### Which of the crystals of three elements has the wanted maximum zone-centre phonon frequency without LO shift?

The task is to find, among 12 crystals of three elements, one with a maximum zone-centre phonon frequency without LO shift of 600.2 cm⁻¹, within 10.0 cm⁻¹. Candidates are calculated one after another with PET-OMat-S in UPET. The table below gives the bulk modulus for each candidate, taken from earlier calculations.

| candidate | structure | bulk modulus (GPa) |
|---|---|---|
| HfZnO3 | R-3 | 152.7 |
| HfNiSi | half-Heusler | 159.6 |
| FeNiSi2 | P2_1 | 206.4 |
| MgHgO2 | P3m1 | 89.8 |
| ZrHf4C5 | I4/mmm | 231.5 |
| Mg5SeS4 | R3m | 52.1 |
| AlNi2Sb | Pmm2 | 118.3 |
| Al4InSb5 | Imm2 | 45.2 |
| Ag3BrCl2 | Immm | 40.4 |
| Nb5VN6 | P-6m2 | 316.8 |
| InAlN2 | P4/mmm | 186.9 |
| HfNb2Si6 | C222 | 160.4 |

For crystals of three elements, earlier results suggest that the maximum zone-centre phonon frequency without LO shift is mostly higher where the bulk modulus is higher. We use this as a guide.

The search begins with HfNb2Si6, for which the maximum zone-centre phonon frequency without LO shift is 381.5 cm⁻¹.

The result is too low. Going to a higher bulk modulus leads us to Nb5VN6 (bulk modulus 316.8 GPa), with a result of 649.5 cm⁻¹.

The result lies above the target, so we pick FeNiSi2, whose bulk modulus of 206.4 GPa is lower. Its result is 445.7 cm⁻¹.

This is too low, so we move to a crystal with a higher bulk modulus: ZrHf4C5, with 231.5 GPa. It gives 600.1 cm⁻¹.

The result is within the tolerance, so this is the crystal we were looking for.